The task is to find the strain along [11-20] under uniaxial stress for which the band gap of GaS (P6_3/mmc) equals 0.97 eV, allowing 0.01 eV. Runs are done with optB88-vdW in SIESTA. Calculations are limited to the settings 0, +1, +2 and +3 %.

First run at 0 %: 1.26 eV. An end setting was used first and its value is too high. Only one side is left to search, and +2 % comes next, with 1.07 eV. Drawing a straight line through the last two points puts the target near +3.1 %. The closest setting on offer is +3 %. Result: 0.97 eV. Inside the tolerance, so search finished. Total: three runs.